## Searching crystals that contain tellurium for a given maximum zone-centre phonon frequency without LO shift

A crystal is sought among 13 crystals that contain tellurium whose maximum zone-centre phonon frequency without LO shift lies within 8 cm⁻¹ of 149 cm⁻¹. The candidates are calculated in turn with MACE-MPA-0, run in MACE 0.3.16. Earlier calculations have already determined the mean nearest-neighbour distance of each candidate. These values are listed here.

| candidate | mean nearest-neighbour distance (Å) |
|---|---|
| Zn8TeSe3S4 (P3m1) | 2.408 |
| GeBiSbTe4 (C2/m) | 2.999 |
| MgSnTeS (P4/mmm) | 2.914 |
| Pb4TeSeS2 (R3m) | 3.078 |
| Zn4Cd2Te3S3 (Cm) | 2.495 |
| Co2CuTe4 (spinel) | 2.558 |
| Zn3HgTeS3 (Cm) | 2.442 |
| Ba6GeTeN2 (P-6m2) | 2.911 |
| LiSbTe2 (R-3m) | 3.048 |
| SbAsTe2Se (Imm2) | 2.931 |
| BiSb3Te4Se2 (Cm) | 2.916 |
| Cd6TeSe4S (P3m1) | 2.687 |
| P2TeO2 (I4/mmm) | 2.278 |

For crystals that contain tellurium, earlier results suggest that a larger mean nearest-neighbour distance usually comes with a lower maximum zone-centre phonon frequency without LO shift, so the choice follows that trend.

1. The search begins with BiSb3Te4Se2, and the result is 177 cm⁻¹.
2. Since the value exceeds the target, we turn to a crystal with a larger mean nearest-neighbour distance, GeBiSbTe4 (2.999 Å). Its result is 143 cm⁻¹.

This crystal is the one sought, and the search ends.